## Biaxial strain in the (001) plane and the maximum zone-centre phonon frequency without LO shift of NiW (P4/mmm)

The biaxial strain in the (001) plane is sought at which the maximum zone-centre phonon frequency without LO shift of NiW (P4/mmm) comes to 247.2 cm⁻¹, within 2.0 cm⁻¹. The maximum zone-centre phonon frequency without LO shift is calculated with PBE in SIESTA 5.4.2. Only the settings -3.6, -2.4, -1.2 and 0 % are available for calculation.

Starting at 0 %: 228.7 cm⁻¹. Since the first run already sat at an end of the range and came out too low, every remaining candidate lies on one side of it. Next: -2.4 %. Result: 259.9 cm⁻¹. By a straight line through the last two points, the target lies at about -1.4 %. Next run at -1.2 %, the nearest possible setting, gives 246.0 cm⁻¹. The result lies within the tolerance around the target 247.2 cm⁻¹. The search stops after three runs.